Tuning the density of InBi (zinc blende) by biaxial strain in the (110) plane

The density of InBi (zinc blende) is to reach 6.86 g/cm³, within 0.01 g/cm³, by choice of the biaxial strain in the (110) plane. Runs use PBE in VASP 6.6.1. No settings other than -2.4, -1.6, -0.8 and 0 % are available for runs.

At 0 % the result is 6.68 g/cm³. So far the result is too low, and because stretching a crystal usually lowers its density, the search moves to -0.8 %: 6.74 g/cm³. The last two runs, joined by a straight line, put the target at about -2.40 %. The run at -2.4 %, nearest available, gives 6.86 g/cm³. The result is within the tolerance, and the search stops.